### Search among crystals of three elements for a given volume per atom

Candidates are 10 crystals of three elements. Want volume per atom at 21.224 Å³, within 0.600 Å³. r2SCAN in GPAW 26.7.0, one at a time. Mean atomic mass for all candidates, known beforehand:

| candidate | structure | mean atomic mass (u) |
|---|---|---|
| MgWN2 | P6_3/mmc | 59 |
| Cu5AuSn6 | P-3m1 | 102 |
| SiGe3O8 | C2/m | 31 |
| CoPdSn2 | P-3m1 | 101 |
| ZnSnS2 | P4/mmm | 62 |
| Au3AsSe4 | I-42m | 123 |
| Ta6WC7 | C2/m | 97 |
| GaCu6Bi | Pmm2 | 82 |
| In2AgAu | P3m1 | 134 |
| ZnCd2Se3 | I-4m2 | 88 |

We pick using a trend seen before in crystals of three elements. Those with a higher mean atomic mass mostly have a larger volume per atom. The trend is not assumed beyond crystals of three elements. First candidate: Ta6WC7. Volume per atom: 11.005 Å³. Under target, so higher mean atomic mass next. Candidate In2AgAu, mean atomic mass 134 u. Result: 21.525 Å³. The crystal we looked for is found. The search ends.